Determination of the thickness of a hydrogen-capped film with (110) faces at which SiC (zinc blende) attains a target band gap

To locate the thickness of a hydrogen-capped film with (110) faces giving a band gap of 3.13 eV (within 0.03 eV) for SiC (zinc blende), a series of r2SCAN calculations was run in GPAW. The grid of settings comprised 4.6, 6.2, 7.7 and 9.2 Å only.

At 7.7 Å, the initial calculation yielded 2.47 eV. The result fell short of the target. With only one point available, the direction of change was unknown, and a further run at 6.2 Å gave 2.89 eV. The value had moved towards the target without reaching it, so the search continued in the same direction at 4.6 Å, giving 3.13 eV. This was within the tolerance, and the search ended.